Which of the crystals that contain yttrium has the maximum zone-centre phonon frequency without LO shift we need

Among 14 crystals that contain yttrium, the aim was to find one whose maximum zone-centre phonon frequency without LO shift is 316 cm⁻¹, give or take 20 cm⁻¹. Each candidate was calculated in turn with PBE, using Quantum ESPRESSO. We already have the mean atomic mass for all of them, as listed here.

| candidate | mean atomic mass (u) |
|---|---|
| Cs2NaYCl6 (Fm-3m) | 59.04 |
| YSc4N5 (I4/m) | 33.88 |
| YNbO4 (P-4m2) | 40.97 |
| YScInN3 (P3m1) | 48.45 |
| YPtBi (half-Heusler) | 164.32 |
| YAlN2 (R3m) | 35.98 |
| YNiBi (half-Heusler) | 118.86 |
| YAlO3 (P3m1) | 32.78 |
| YGaSb2 (P3m1) | 100.54 |
| YAlO3 (cubic perovskite) | 32.78 |
| YGaP2 (P-4m2) | 55.14 |
| YAlGaN3 (P3m1) | 37.94 |
| Y2ScAlN4 (R-3m) | 38.22 |
| LaYAl2O6 (R32) | 37.78 |

Earlier results for crystals that contain yttrium show that those with a higher mean atomic mass mostly have a lower maximum zone-centre phonon frequency without LO shift, and I used that to guide the choice.

I started with YAlO3 (P3m1), which came out at 758 cm⁻¹. Being above the target, this pointed towards a higher mean atomic mass, so I took YGaSb2 next, with a mean atomic mass of 100.54 u, and got 186 cm⁻¹. Too low, so I moved to a crystal with a lower mean atomic mass, namely Cs2NaYCl6 (59.04 u), which gave 271 cm⁻¹. A straight line through the last two results puts the target at a mean atomic mass of about 37.07 u. Of those left, LaYAl2O6 comes nearest with 37.78 u, and it gave 731 cm⁻¹. Going by a straight line through the last two results, the target should lie at a mean atomic mass near 56.96 u. I chose YGaP2 (55.14 u), the closest of those not yet tried, and got 325 cm⁻¹. So this is the crystal in question, and the search ended after five runs.